Our goal was a mean nearest-neighbour distance of 2.8861 Å, within 0.0060 Å, for SnSe (rock salt). The question was which share of Se replaced by S gave this, and we found out by calculation with PBEsol in SIESTA. We could only run calculations at 0, 25, 50, 75 and 100 %, so we limited the search to these settings.

At 25 %, the first calculation gave 2.9679 Å. The value was above the target, but a single run did not show the direction to move in. We tried 75 % next and got 2.9124 Å. From the last two points, a straight line gave about 99 % for the target. The nearest available setting was 100 %. It gave 2.8826 Å. The value lay within the tolerance, and the search was complete after three runs.